At which biaxial strain in the (001) plane does the volume per atom of Ta2AsP (Imm2) reach 16.18 Å³, within 0.02 Å³? We answer this with calculations using MACE-MPA-0 in MACE. Only the settings -3, -2, -1 and 0 % can be used for the runs, so we have to pick from this list.

At 0 %, the first calculation gives 16.51 Å³. The current result is too high. We can use what we know, namely that stretching a crystal usually gives it more volume, to pick -2 % as the next setting. It gives 16.17 Å³. We have hit the target of 16.18 Å³ closely enough, so no more runs are needed. In total the search took two runs.